**Finding the thickness of a film with (110) faces that gives InP (zinc blende) a chosen mean nearest-neighbour distance**

The aim is to find the thickness of a film with (110) faces at which InP (zinc blende) has a mean nearest-neighbour distance of 2.4876 Å, to within 0.0020 Å. Each trial setting is calculated with PET-MAD-S 1.6 using UPET 0.3.1. Runs are available at 4.2, 8.3, 12.5 and 16.6 Å and at no other settings.

Starting at 16.6 Å, we get a result of 2.5358 Å.

With the first run at a limit of the range and its value too high, the remaining choices all lie on one side. The run at 12.5 Å yields 2.5301 Å.

The result moved the right way but is still short of the target, so we go on to 8.3 Å, which gives 2.5251 Å.

The last step went the right way but not far enough, so the next run is at 4.2 Å, further on. It gives 2.4875 Å.

The result is close enough to the target of 2.4876 Å, and no further runs are needed.

The following table gathers the runs described above, kept in the order in which they were done.

```
thickness (Å)  mean nearest-neighbour distance (Å)
16.6                                        2.5358
12.5                                        2.5301
8.3                                         2.5251
4.2                                         2.4875
```